# A crystal with the wanted minimum direct gap among crystals that contain magnesium

I search 9 crystals that contain magnesium for a minimum direct gap of 2.225 eV, within 0.100 eV. Each candidate gets its own PBEsol calculation in VASP 6.6.1.

Here is the known mean atomic mass of every candidate.

```
candidate          structure  mean atomic mass (u)
MgTiO3      cubic perovskite                    24
Mg2AsCl                 P3m1                    40
MgZn6O7                 C2/m                    38
Li6MgF8                Fm-3m                    15
Sr2MgGe2O7           P-42_1m                    38
Mg3CdO4                P-4m2                    31
Mg3ZnS4                 Cmmm                    33
NaLaMg4Bi4              P2/m                   110
MgScGaC2               P-4m2                    33
```

Among crystals that contain magnesium, a higher mean atomic mass mostly goes with a smaller minimum direct gap, according to earlier results. That guides which candidate I try. The first candidate is Mg3CdO4, with a minimum direct gap of 1.701 eV. The value is too low. Next is MgTiO3, with a lower mean atomic mass of 24 u, and it gives 2.217 eV. It falls within the tolerance, so this crystal is the one, found after two runs.